Matching a target minimum optical phonon frequency within crystals of space group Pm

Target: a minimum optical phonon frequency of 44.82 cm⁻¹, within 3.00 cm⁻¹. Candidates: 15 crystals of space group Pm. I calculate them one by one with PET-OMat-S, in UPET 0.3.1.

From previous calculations, the candidates have the following bulk moduli:

| candidate | bulk modulus (GPa) |
|---|---|
| Al6As5P | 69.94 |
| AlGa2TlP4 | 68.52 |
| In2NiCu4Ag | 109.68 |
| Hf3Nb2Mo3N8 | 266.73 |
| AlGa5As5P | 63.52 |
| Nb2W3C2N3 | 353.91 |
| Co8Si7Ge | 176.08 |
| Mn3ZnSe3S | 52.14 |
| Ni3PdGe4 | 129.17 |
| TiAlGa2P4 | 72.67 |
| Co3PtSi3Ge | 174.79 |
| CoNiPdPt | 166.38 |
| Hf2VNiSi4 | 127.51 |
| Ta2WMoP4 | 176.28 |
| VPtSiGe | 146.02 |

Earlier results for crystals of space group Pm show that those with a higher bulk modulus mostly have a higher minimum optical phonon frequency. I use this to choose candidates.

The first calculation, for Hf3Nb2Mo3N8, gives 87.33 cm⁻¹.

That is above the target. Next is VPtSiGe, with a lower bulk modulus of 146.02 GPa. Result: 80.37 cm⁻¹.

The result is above the target, so the next pick has a lower bulk modulus. That is Mn3ZnSe3S, with 52.14 GPa, and it gives 46.13 cm⁻¹.

This is the crystal I was looking for.